### Worked example: which biaxial strain in the (0001) plane yields the wanted volume per atom for Co3Cu4Pt (P3m1)

The volume per atom of Co3Cu4Pt (P3m1) depends on the biaxial strain in the (0001) plane. We look for the biaxial strain in the (0001) plane at which it equals 11.93 Å³, within 0.02 Å³. All runs use PBEsol in VASP 6.6.1. Runs are possible only at the settings 0, +0.8, +1.6 and +2.4 %.

Step 1: run at 0 %. The value is 11.69 Å³. Physics helps here: stretching a crystal usually gives it more volume. The current value is too low. So we move to +1.6 %. Its result is 11.93 Å³. That is close enough to 11.93 Å³. No further run is needed.